At which share of S replaced by Se does the lattice parameter b of SnS2 (R-3m) reach 3.66 Å, within 0.01 Å? We answer this with r2SCAN+D3(BJ) calculations in VASP. We can only run the calculations at 0, 33.3, 66.7, 91.7 and 100 %.

A first calculation at 66.7 % returns 3.77 Å. This is too high. One run does not show which way to go, so we try 91.7 %. It gives 3.82 Å.

From the last two runs, a straight line hits the target at roughly 11.7 %. At 0 %, the closest setting, the result is 3.66 Å. The result meets the tolerance. We stop here.